### Screening crystals of three elements for a prescribed effective hole mass

Among 13 crystals of three elements, we seek one with an effective hole mass of 1.67 mₑ within 0.05 mₑ. The effective hole mass is calculated for one candidate at a time with PBE+D3 in Quantum ESPRESSO 7.5. The crystal structures were relaxed beforehand with PBEsol. The following table gives the minimum direct gap of the candidates, taken from previous calculations.

| candidate | structure | minimum direct gap (eV) |
|---|---|---|
| KNa2Cl3 | Immm | 5.044 |
| Cd6Te5Se | Cm | 0.624 |
| Li5PO | F-43m | 0.744 |
| Al2AsP | R3m | 2.225 |
| InAlN2 | Cm | 1.136 |
| AlInP2 | R3m | 1.605 |
| Li5SbO | F-43m | 0.823 |
| Al3Sb2As | P3m1 | 0.426 |
| Li5AsO | F-43m | 0.473 |
| Cd5SeS4 | R3m | 0.747 |
| Zn6Te5Se | Cm | 1.153 |
| AlBP2 | R3m | 1.494 |
| AlAgCl4 | P-42c | 3.689 |

For crystals of three elements, prior data suggest that the minimum direct gap and the effective hole mass rise together: a larger minimum direct gap mostly coincides with a larger effective hole mass. This relation is used to guide the search. The initial candidate, Li5SbO, returns an effective hole mass of 0.26 mₑ. The result being too low, the search proceeds to AlAgCl4, whose minimum direct gap of 3.689 eV is larger. It returns 1.65 mₑ. This identifies the crystal sought, and no further candidates need to be examined.